The task is to find the biaxial strain in the (0001) plane at which InSe (P-6m2) has a density of 5.469 g/cm³, to within 0.010 g/cm³. The calculations use rev-vdW-DF2 in Quantum ESPRESSO. Our choice is restricted to -1.2, 0, +1.2 and +2.4 %, because these are the only settings at which a run can be done.

Our first calculation is at 0 %. It gives 5.380 g/cm³.

The value so far is too low. Since stretching a crystal usually lowers its density, the next run uses −1.2 %, which gives 5.462 g/cm³. With this, we are within the tolerance of the target, and no further runs are needed.